To find the biaxial strain in the (001) plane for which the volume per atom of K2CuSb (Cmcm) equals 32.858 Å³ within 0.070 Å³, we run a series of r2SCAN calculations in VASP 6.6.1. The calculations are limited to a fixed set of settings, namely -2, -1, 0, +1 and +2 %.

A first calculation at 0 % yields 32.492 Å³. It is well established that stretching a crystal usually gives it more volume. With the current value too low, the sensible next choice is +2 %, and it yields 33.215 Å³. From a linear estimate based on the last two runs, the target lies at about +1.0 %. Running at +1 %, the nearest available setting, yields 32.853 Å³. This meets the tolerance, and the search ends here, having taken three runs in total.